At which pressure does Na2CuCl3 (P-3m1) have a density of 3.08 g/cm³? We accept a deviation of 0.03 g/cm³. The calculations use PBEsol in GPAW. Only the settings 0, 3, 6 and 12 GPa can be used for the runs.

The first run is at 12 GPa. It gives 3.74 g/cm³. So far the result is too high. We use a known fact here: pressure raises the density. This points to 3 GPa, which gives 3.28 g/cm³. A linear estimate from the last two runs gives about -0.9 GPa. The nearest setting available is 0 GPa. There we get 3.07 g/cm³. This is close enough to 3.08 g/cm³. We stop after three runs.